Our task is to find, among 11 crystals that contain zinc, a crystal whose transverse speed of sound is 3.0 km/s, within 0.1 km/s. Each candidate is calculated in turn with PET-OMat-S+D3(BJ), using UPET 0.3.1. For each candidate, the table lists the mean nearest-neighbour distance from earlier calculations.

```
candidate       structure  mean nearest-neighbour distance (Å)
ZnBe3Te2S2            R3m                                 2.25
ZnHg3Se4               Cm                                 2.56
ZnCdSe2               R3m                                 2.50
Zn3TeSe2            I-4m2                                 2.49
MgZn2Al3Sb3Te3         Cm                                 2.65
Zr2TiZn3N6           P31m                                 2.01
ZnCdTe2              P3m1                                 2.70
MgZn2Cd3Hg2Te8         C2                                 2.71
Zn2BeSeS2            P3m1                                 2.26
ZnHgSe2                Cm                                 2.51
Zn4Te3Se             P3m1                                 2.57
```

To choose the next candidate, we use a trend seen in earlier results for crystals that contain zinc: where the mean nearest-neighbour distance is larger, the transverse speed of sound is mostly lower.

1. First we calculate ZnHg3Se4 and find 1.4 km/s.
2. The result is below the target. We therefore try Zr2TiZn3N6, with a smaller mean nearest-neighbour distance of 2.01 Å, and obtain 3.4 km/s.
3. Since we are above the target, we choose a crystal with a larger mean nearest-neighbour distance. ZnBe3Te2S2, at 2.25 Å, gives 3.1 km/s.

This is the crystal we were looking for, and the search ends here after three runs.